ZrHfSe4 (P-3m1): setting the density by biaxial strain in the (0001) plane

The task is to find the biaxial strain in the (0001) plane at which the density of ZrHfSe4 (P-3m1) reaches 6.78 g/cm³, within 0.02 g/cm³. We answer this with PBE+D3(BJ) calculations in GPAW. You can pick from -1, 0, +1 and +2 %, and no other settings are possible for the runs.

Starting at 0 %, we obtain 6.68 g/cm³. We know that stretching a crystal usually lowers its density. With the current value too low, that points towards −1 %, and the run there gives 6.79 g/cm³. With 6.79 g/cm³ at −1 %, we are within tolerance, so the search ends here after two runs.